### Crystals that contain lanthanum: search for a given density of states near the Fermi level

The question was which of 12 crystals that contain lanthanum has a density of states near the Fermi level of 0.12 states/eV per atom, within 0.02 states/eV per atom. We calculated the density of states near the Fermi level for one candidate at a time with vdW-DF-cx in SIESTA 5.4.2. The crystal structures had been relaxed with PBEsol before these calculations.

The candidates and their already known mean atomic masses were as follows.

```
candidate,structure,mean atomic mass (u)
LaSi2,I4/mmm,65.03
LaC2,I4/mmm,54.31
KLaRu2O6,P4/mmm,47.61
LaB2C2,P4/mbm,36.91
KLaNbRuO6,F-43m,46.80
La2AlFeO6,R-3,45.66
KLaRuSnO6,F-43m,49.38
LaGe2,I4/mmm,94.72
KLaZrRuO6,F-43m,46.63
LaRu2P2,I4/mmm,80.60
LaCdCuAu,F-43m,127.96
LaB6,Pm-3m,29.11
```

For crystals that contain lanthanum, earlier results indicated that the density of states near the Fermi level is mostly higher where the mean atomic mass is higher. The choice was guided by this.

First calculated was LaC2, with a density of states near the Fermi level of 0.32 states/eV per atom. This was too high, so a crystal with a lower mean atomic mass came next: LaB6, whose mean atomic mass is 29.11 u. It gave 0.13 states/eV per atom. So this was the crystal in question, found after two runs.